Searching point defects in crystals that contain arsenic for a chosen change in volume per atom

The task: find, among 11 point defects in crystals that contain arsenic, a crystal whose change in volume per atom comes within 0.10 % of 2.40 %. UPET computes one candidate after the other with PET-OMat-S. The following table collects the distance to the site's neighbours of each candidate, as known from earlier calculations.

```json
[
  {"candidate": "In2AsP", "crystal structure": "Cm", "defect": "Cd-doped, cell of 24 atoms", "mean distance to neighbours (Å)": 2.613},
  {"candidate": "Mg3As2", "crystal structure": "P-3m1", "defect": "Te-doped, cell of 30 atoms", "mean distance to neighbours (Å)": 3.000},
  {"candidate": "Al3InSb3As", "crystal structure": "R3m", "defect": "Cd-doped, cell of 32 atoms", "mean distance to neighbours (Å)": 2.774},
  {"candidate": "AlAs", "crystal structure": "zinc blende", "defect": "12.5% Zn", "mean distance to neighbours (Å)": 2.484},
  {"candidate": "TaNb3AsP3", "crystal structure": "C2", "defect": "8.33% Se", "mean distance to neighbours (Å)": 2.649},
  {"candidate": "GaBAs2", "crystal structure": "P-4m2", "defect": "10% Si", "mean distance to neighbours (Å)": 2.377},
  {"candidate": "Al3SbAs2", "crystal structure": "Imm2", "defect": "Ge-doped, cell of 30 atoms", "mean distance to neighbours (Å)": 2.477},
  {"candidate": "Ga4In2Sb5As", "crystal structure": "Pm", "defect": "Pb-doped, cell of 24 atoms", "mean distance to neighbours (Å)": 2.916},
  {"candidate": "InB2AsP2", "crystal structure": "I-4m2", "defect": "C-doped, cell of 30 atoms", "mean distance to neighbours (Å)": 1.636},
  {"candidate": "GaIn3As4", "crystal structure": "R3m", "defect": "Pb-doped, cell of 32 atoms", "mean distance to neighbours (Å)": 2.799},
  {"candidate": "Ta2Nb2AsP3", "crystal structure": "Cm", "defect": "16.7% Hf", "mean distance to neighbours (Å)": 2.605}
]
```

The search draws on a trend in earlier results for point defects in crystals that contain arsenic. Those with a larger distance to the site's neighbours mostly show a larger change in volume per atom.

The first candidate is GaBAs2 with 10% Si, and its change in volume per atom comes out at −0.23 %. Too low. We turn to Te-doped Mg3As2, whose distance to the site's neighbours is larger at 3.000 Å, and obtain 2.35 %. This crystal fits the target, and the search finishes after two runs.